**Selecting a crystal with a target ionisation energy from films that contain aluminium**

We searched 13 films that contain aluminium for a crystal whose ionisation energy equals 6.92 eV to within 0.07 eV, calculating one candidate at a time with PBEsol in GPAW. The band gap of each candidate, known from earlier calculations, is listed below.

| candidate | crystal structure | film | band gap (eV) |
|---|---|---|---|
| AlInAsP(010) | Cc | 8.2 Å | 1.3 |
| Al2GaP3(010) | Imm2 | 17.4 Å | 1.1 |
| AlBP2(11-20) | P3m1 | 3.5 Å | 1.1 |
| ScAlN2(010) | C2/m | 4.5 Å | 0.4 |
| YAlN2(11-20) | R-3m | 8.0 Å | 0.8 |
| Al2In2BAs5(010) | Cm | 7.9 Å | 0.8 |
| Al2Ga4Sb3As3(010) | Cm | 12.5 Å | 0.6 |
| AlInSbAs(11-20) | R3m | 8.7 Å | 0.9 |
| Al2InAs3(100) | I-4m2 | 4.1 Å | 1.6 |
| Al3AsPN(11-20) | P3m1 | 5.5 Å | 0.6 |
| AlHO2(001) | Pa-3 | 7.1 Å | 4.1 |
| Al3Sb2As(11-20) | P3m1 | 4.2 Å | 1.5 |
| AlIn2P3(100) | Imm2 | 8.1 Å | 1.3 |

Earlier results for films that contain aluminium had shown a tendency for those with a larger band gap to have a higher ionisation energy as well, and the search made use of this.

A first calculation for Al2GaP3(010) yielded an ionisation energy of 5.47 eV. The value was below the target. A crystal with a larger band gap, Al2InAs3(100) at 1.6 eV, was calculated next and yielded 5.34 eV. The result of Al2InAs3(100) did not follow the expected trend and moved away from the target. This indicated that the band gap did not account for everything, and the search proceeded. The next candidate, AlHO2(001), was chosen for its larger band gap of 4.1 eV, because the previous value was too low. It gave 6.94 eV. With this result, the crystal that was looked for had been found.